Target net spin moment per atom: a search among crystals that contain iron

The aim is to find, among 11 crystals that contain iron, one with a net spin moment per atom of 1.918 μB within 0.060 μB. Candidates are calculated one by one using SCAN in GPAW 26.7.0. All structures were first relaxed with PBEsol and then used unchanged in the calculations. Values of density of states near the Fermi level from earlier calculations are available for all candidates:

| candidate | DOS within 0.2 eV of the Fermi level (states/eV per atom) |
|---|---|
| FePd (CsCl type) | 1.020 |
| Ba2FeMoO6 (Fm-3m) | 0.175 |
| Fe3Ni (Cu3Au type) | 0.948 |
| FePt (CsCl type) | 1.050 |
| FePd (R-3m) | 0.801 |
| FeCoNiPt (Pmmm) | 0.407 |
| FeNi (CsCl type) | 1.208 |
| FeNi (R-3m) | 0.812 |
| FePd (P4/mmm) | 0.562 |
| FePd (NiAs type) | 0.840 |
| Fe2CS (Pmc2_1) | 0.291 |

The choice of candidate is guided by earlier results for crystals that contain iron: in these, the density of states near the Fermi level and net spin moment per atom mostly rise together, so a higher density of states near the Fermi level points to a larger net spin moment per atom.

For the first candidate, FePd (CsCl type), the result is 1.780 μB.

The last result is short of the target, so the search moves to FePt, which has a higher density of states near the Fermi level (1.050 states/eV per atom). It returns 1.809 μB.

The result lies below the target. We therefore move to a higher density of states near the Fermi level and try FeNi (CsCl type) (1.208 states/eV per atom), which gives 1.886 μB.

The search stops at FeNi (CsCl type), which gives 1.886 μB and so meets the target of 1.918 μB after three runs.